The question was which of 11 films that contain barium came to an ionisation energy of 4.80 eV, within 0.06 eV. Candidates were calculated one after the other with LDA in GPAW. Values of mean nearest-neighbour distance from earlier calculations, one per candidate:

| candidate | crystal structure | film | mean nearest-neighbour distance (Å) |
|---|---|---|---|
| BaSnPbO4(001) | – | 13 Å, Pb at the surface | 2.202 |
| Ba2PCl(11-20) | R-3m | 9.1 Å | 3.015 |
| Ba2SnO4(001) | I4/mmm | 13.2 Å | 2.228 |
| BaCuP(11-20) | P6_3/mmc | 6.1 Å | 2.529 |
| BaSnS2(010) | P2_1/c | 17.8 Å | 2.664 |
| BaSrSnO4(001) | – | 13 Å, Sr at the surface | 2.202 |
| BaS(110) | rock salt | 13.3 Å | 3.033 |
| Ba2SrS3(001) | – | 9 Å, Ba at the surface | 2.954 |
| BaZn2As2(010) | Pnma | 8.4 Å | 2.572 |
| BaCuTeF(100) | P4/nmm | 8.6 Å | 2.532 |
| BaCO3(001) | Pnma | 4.4 Å | 1.546 |

Guide for the choice: in earlier results for films that contain barium, those with a larger mean nearest-neighbour distance mostly had a lower ionisation energy.

The first crystal calculated was Ba2SnO4(001), with a result of 4.07 eV. To bring the value up toward the target, a smaller mean nearest-neighbour distance was tried: BaCO3(001), at 1.546 Å, which gave 4.81 eV. That matched the target of 4.80 eV within the tolerance, and the search among crystals stopped here.